### The share of Br replaced by I at which ZnSnBr6 (single layer) reaches a given electron affinity

For ZnSnBr6 (single layer), the question is which share of Br replaced by I brings the electron affinity to 5.019 eV, within 0.009 eV. Runs with PBEsol in VASP 6.6.1 settle it. Calculations are available only at the following settings: 0, 33.3, 66.7 and 100 %.

The search starts at 33.3 %, where the calculation gives 5.043 eV. Too high, then. To learn which way the value moves, a second run is made at 66.7 %, yielding 5.131 eV. The last step went the wrong way, so the next run is made on the other side, at 0 %. It gives 4.996 eV. The search ends without a setting that meets the tolerance. The neighbouring settings 0 % and 33.3 % give results on either side of 5.019 eV, and of these 0 % comes closest, with 4.996 eV. Interpolating linearly between them places the target at about 16 %.